# Selecting from crystals of space group Cmcm by their Fermi velocities

Calculations with WC, carried out in FLEUR for one candidate after another, are used to find which of 11 crystals of space group Cmcm has a Fermi velocity of 2.577 ×10⁵ m/s within 0.050 ×10⁵ m/s. Relaxation of the crystal structures had been carried out with PBEsol before the present calculations. As a guide, the known mean atomic mass of each candidate is collected in the table that follows.

```
candidate  mean atomic mass (u)
SrHg                        144
LaAu                        168
CaSi                         34
LaPd                        123
MnB                          33
SrBi                        148
ZrPt                        143
AlW                         105
SrPd                         97
ZrNi                         75
SrPb                        147
```

Within crystals of space group Cmcm, earlier results show the Fermi velocity mostly rising as the mean atomic mass does, so that a higher mean atomic mass points to a higher Fermi velocity. This guides the selection.

Calculated first, LaAu has a Fermi velocity of 4.416 ×10⁵ m/s.

With the last value too high, CaSi is taken next, as its mean atomic mass (34 u) is lower. The calculation yields 3.733 ×10⁵ m/s.

Since the value exceeds the target, the search moves to MnB, whose mean atomic mass of 33 u is lower. Its result is 2.554 ×10⁵ m/s.

That matches the target of 2.577 ×10⁵ m/s within the tolerance, so this is the crystal that was looked for.